# Finding the right biaxial strain in the (111) plane for a target density of CsH (CsCl type)

The question here: at what biaxial strain in the (111) plane does the density of CsH (CsCl type) reach 4.28 g/cm³, within 0.01 g/cm³? We answer it with PBEsol calculations in VASP. In this set of calculations, runs are possible at 0, +1, +2 and +3 % and nowhere in between.

We start at +1 % and get 4.23 g/cm³.

We are too low at the moment. Recall that stretching a crystal usually lowers its density. Following that, we try 0 % next, which gives 4.28 g/cm³.

This lands close enough to 4.28 g/cm³, and we stop.